The task is to find the pressure that brings the minimum direct gap of Zr4HfO10 (Immm) to 4.228 eV, within 0.008 eV. Each run is a calculation with LAK in VASP 6.6.1. The geometries were not relaxed with the same method. They had been relaxed with r2SCAN in advance. Calculations are available only at the following settings: 0, 3, 6 and 12 GPa.

The first setting is 0 GPa. It gives 4.147 eV.

The value from the first run is too low. That run used the outermost setting, so nothing lies further in that direction. We therefore turn to 6 GPa, and obtain 4.229 eV.

This is within the tolerance. No further run is needed.